### Search among crystals of space group R-3m for a specified mean nearest-neighbour distance

The question addressed here is which of 12 crystals of space group R-3m reaches a mean nearest-neighbour distance of 2.9166 Å, with a tolerance of 0.0400 Å. It is answered by calculating the mean nearest-neighbour distance with MS2 in GPAW, candidate by candidate. For all candidates, the mean atomic mass is available in advance, as shown below.

| candidate | mean atomic mass (u) |
|---|---|
| PbSnS2 | 97.51 |
| LuAgO2 | 78.71 |
| LiRhO2 | 35.46 |
| KLaSe2 | 83.99 |
| Tl2BrCl | 131.03 |
| BP | 20.89 |
| AgAu | 152.42 |
| Ge2TeSe | 87.96 |
| Pb2TeSe | 155.24 |
| GaP | 50.35 |
| TaW | 182.39 |
| LiGaO2 | 27.17 |

Among crystals of space group R-3m, earlier results indicate that a higher mean atomic mass mostly goes with a larger mean nearest-neighbour distance. The choice of candidates follows this trend.

1. The first candidate is Ge2TeSe, whose mean nearest-neighbour distance comes out as 2.8355 Å.
2. This lies below the target. With its higher mean atomic mass of 131.03 u, Tl2BrCl is calculated next and gives 3.2298 Å.
3. A straight line through the last two results puts the target at a mean atomic mass of about 96.82 u. Among the remaining candidates, PbSnS2 comes nearest, with 97.51 u, and it gives 2.9143 Å.

This crystal therefore meets the target of 2.9166 Å within the tolerance and is the one sought.